This section looks for the pressure at which AlGaPN (R3m) has a lattice parameter c of 17.32 Å. A deviation of 0.01 Å is allowed. The calculations use PBEsol+D3(BJ) in SIESTA. Runs are possible only at the following settings: 0, 2.5, 5 and 10 GPa.

The first calculation is at 0 GPa. The result is 17.46 Å.

So far the result is too high. Since pressure usually shortens the lattice parameters, the next setting should be 5 GPa. The run with 5 GPa gives 17.30 Å.

The target lies between the results at 0 GPa and 5 GPa. So the next run is at 2.5 GPa, between them. It gives 17.36 Å.

Between 2.5 GPa and 5 GPa there is no further setting. The target of 17.32 Å lies between their two results. Still, both are outside the tolerance. Of the two, 5 GPa comes closest with 17.30 Å. A linear estimate gives about 4.2 GPa for the target.

The table below lists all runs described above, in the order they were made.

```
pressure (GPa)  c (Å)
0               17.46
5               17.30
2.5             17.36
```